The aim is to find which of 11 crystals of two elements has a volume per atom of 8.1 Å³, within 0.3 Å³. The volume per atom is calculated for one candidate at a time with PBEsol in Quantum ESPRESSO.

The candidates and their known mean atomic masses are listed in the table.

\begin{tabular}{lr}
\hline
candidate & mean atomic mass (u) \\
\hline
V2W3 (C2/m) & 131 \\
VRh (P4/mmm) & 77 \\
FeB (Cmcm) & 33 \\
Co2Pd (I4/mcm) & 75 \\
HfCo2 (cubic Laves) & 99 \\
Hf4Tl3 (P6/mmm) & 190 \\
InF3 (R-3c) & 43 \\
CrFe3 (P-6m2) & 55 \\
VO2 (P2\_1/c) & 28 \\
NiAs2 (Pnnm) & 70 \\
LiO (P-62m) & 11 \\
\hline
\end{tabular}

For crystals of two elements, earlier results show that a higher mean atomic mass mostly goes with a larger volume per atom, and the choice of candidates followed this trend.

The first candidate is HfCo2, and its volume per atom comes out as 12.9 Å³. Since the value is too high, the next candidate is InF3, with a lower mean atomic mass of 43 u. Its result is 15.2 Å³. The result for InF3 moved away from the target, against the rule of thumb, so the mean atomic mass is not all that counts. The search continues. Since the value is too high, the next candidate is VO2, with a lower mean atomic mass of 28 u. Its result is 9.0 Å³. This is too high, so a crystal with a lower mean atomic mass is next: LiO, whose mean atomic mass is 11 u. It gives 8.1 Å³. The result matches the target of 8.1 Å³ within the tolerance, so this crystal is the one sought.